**Searching among crystals of three elements for a given heat capacity at 300 K**

We look among 9 crystals of three elements for one with a heat capacity at 300 K of 23.14 J/(K·mol of atoms), within 0.06 J/(K·mol of atoms). The candidates are calculated one after the other with PET-OMAD-S, using UPET 0.3.1.

The mean atomic mass is already known for every candidate and is listed in the table below.

```json
[
  {"candidate": "NbFeSb", "structure": "half-Heusler", "mean atomic mass (u)": 90.2},
  {"candidate": "SrAl2Si2", "structure": "P-3m1", "mean atomic mass (u)": 39.6},
  {"candidate": "ZnHgS2", "structure": "P-4m2", "mean atomic mass (u)": 82.5},
  {"candidate": "MgGeS3", "structure": "R-3", "mean atomic mass (u)": 38.6},
  {"candidate": "ZnNiCu2", "structure": "P4/mmm", "mean atomic mass (u)": 62.8},
  {"candidate": "SnSiO4", "structure": "I4_1/amd", "mean atomic mass (u)": 35.1},
  {"candidate": "HfTeS", "structure": "F-43m", "mean atomic mass (u)": 112.7},
  {"candidate": "ZrInAu2", "structure": "Heusler", "mean atomic mass (u)": 150.0},
  {"candidate": "TaCo2Ir", "structure": "P4/mmm", "mean atomic mass (u)": 122.8}
]
```

Within crystals of three elements, earlier calculations suggest that a higher mean atomic mass usually comes with a higher heat capacity at 300 K. That tendency guides which candidate is tried next.

1. Starting with ZrInAu2, we obtain a heat capacity at 300 K of 25.22 J/(K·mol of atoms).
2. As the result lies above the target, the next choice is HfTeS, with a lower mean atomic mass of 112.7 u. It gives 23.84 J/(K·mol of atoms).
3. The last two results, taken on a straight line, point to a mean atomic mass of about 93.8 u. We therefore take NbFeSb, whose mean atomic mass of 90.2 u is nearest, and obtain 23.37 J/(K·mol of atoms).
4. From the last two results, a straight line suggests a mean atomic mass of about 79.2 u. The remaining candidate closest to this is ZnHgS2 (82.5 u), giving 23.12 J/(K·mol of atoms).

This is the crystal that was sought, so the search stops after four runs.